What biaxial strain in its plane gives BiIO (single layer) an ionisation energy of 6.742 eV, within 0.008 eV? rSCAN calculations in GPAW 26.7.0 provide the answer. The choice is limited to 0, +0.75, +1.5 and +2.25 %, since runs are possible only there.

Starting at +0.75 %, the value is 6.691 eV.

Too low, but a single run gives no direction. A second run at +2.25 % gives 6.796 eV.

The last two runs, joined by a straight line, point to about +1.48 %. At +1.5 %, the nearest available setting, the value is 6.745 eV.

This is within the tolerance, so the search ends after three runs.